The question is which of 11 crystals of space group Pm that contain germanium has a density of 7.7 g/cm³, within 0.3 g/cm³. The density is calculated one candidate at a time with PBEsol in CP2K.

Each candidate's mean atomic mass is already known. The table below shows these values.

| candidate | mean atomic mass (u) |
|---|---|
| Hf2Ni2Si3Ge | 78.91 |
| Si4Ge3Sn | 56.12 |
| Pd2Pt2Si3Ge | 94.99 |
| Ni4Si3Ge | 48.96 |
| CoPt3Si3Ge | 100.13 |
| Ir4Si3Ge | 115.72 |
| Si2GeSn3N8 | 42.64 |
| Ti2Ni2Si3Ge | 46.25 |
| Zr2Ni2Si3Ge | 57.09 |
| Co3PtGe4 | 82.80 |
| Ti3WSi2Ge2 | 66.11 |

Earlier results indicate a rule for crystals of space group Pm that contain germanium. Those with a higher mean atomic mass mostly show a higher density. The search relies on this rule.

The calculation for Ir4Si3Ge comes first. It yields 13.2 g/cm³. The value is above the target. The next candidate needs a lower mean atomic mass. Ti3WSi2Ge2 has 66.11 u and gives 7.2 g/cm³. From a linear estimate through the last two points, the target lies at a mean atomic mass of about 70.24 u. Hf2Ni2Si3Ge, at 78.91 u, comes closest and returns 8.7 g/cm³. After three runs, the screening stops without a suitable crystal. The wanted mean atomic mass should lie between 66.11 u and 78.91 u, given the results and the rule that guided the search. No candidate left to try falls inside this window. The nearest value came from Ti3WSi2Ge2, with 7.2 g/cm³.